Sought: the pressure that gives NaYS2 (R-3m) a volume per atom of 21.981 Å³, within 0.040 Å³. All runs were made with SCAN in VASP. No settings other than 0, 0.5, 1 and 2 GPa were considered in the calculations.

The search is started at 0 GPa, where 22.392 Å³ is obtained. The next run used 1 GPa, which gave 21.993 Å³. This setting was chosen on the side indicated by physics, since pressure lowers the volume per atom and the preceding value was too high. The target 21.981 Å³ is thereby reached within the tolerance, and no further runs were made.